Search for a target Debye temperature among crystals that contain oxygen

Aim: find which of 10 crystals that contain oxygen reaches a Debye temperature of 194.73 K, give or take 10.00 K. Method PBE+D3(BJ), program unnamed, one crystal at a time. I already have the mean atomic mass for each of them:

```
candidate          mean atomic mass (u)
Mg2SiSnO6 (R3)                    29.14
YBiS2O (P4/nmm)                   75.60
ZnO (P4_2/mnm)                    40.69
CuBiO2 (P4mm)                     76.13
CsRb5O6 (Imm2)                    54.69
Cd2Bi2BrClO4 (Pm)                 82.21
ZnO (zinc blende)                 40.69
CdBiBrO2 (P2_1/m)                 86.66
Ba2LaNbO6 (C2/m)                  60.25
SiPbO3 (Cmcm)                     56.66
```

My choice follows earlier results for crystals that contain oxygen, in which a higher mean atomic mass mostly came with a lower Debye temperature.

1. I begin with SiPbO3 and get 445.68 K.
2. Since the value is too high, I pick CdBiBrO2, whose mean atomic mass is higher at 86.66 u. Result: 190.27 K.

This is the crystal I was looking for, and the search ends after two runs.